Which biaxial strain in the (001) plane brings the density of NiPd2PtGe4 (Pm) to 9.779 g/cm³, within 0.008 g/cm³? PBE calculations in the unnamed code give the answer. We can run at -0.5, 0, +0.5 and +1 % only.

At 0 %, the first run gives 9.842 g/cm³. Because stretching a crystal usually lowers its density, a value that is too high points to +1 % as the next setting. It gives 9.759 g/cm³. The target lies between the results at 0 % and +1 %, so the next run is at +0.5 %, between them: 9.801 g/cm³. The target of 9.779 g/cm³ falls between the results for +0.5 % and +1 %, and neither is close enough. The best available is +1 %, with 9.759 g/cm³. Interpolating linearly between the two gives about +0.76 %.